## Which share of As replaced by Sb gives GaB5As6 (Cm) the lattice parameter b we want?

I want the lattice parameter b of GaB5As6 (Cm) to come to 3.6385 Å, within 0.0100 Å, and I search for the share of As replaced by Sb that achieves this with PBE calculations in the unnamed code. For this exercise, runs are possible at 0, 33.3, 50, 83.3 and 100 % only.

I start at 83.3 % and get 3.7488 Å. Too high, but from one point I do not know which way to move. A second run at 100 % gives 3.8059 Å. A straight line through the last two runs reaches the target at about 51 %. The nearest setting available is 50 %, and it gives 3.6339 Å. That is within the tolerance, which ends the search.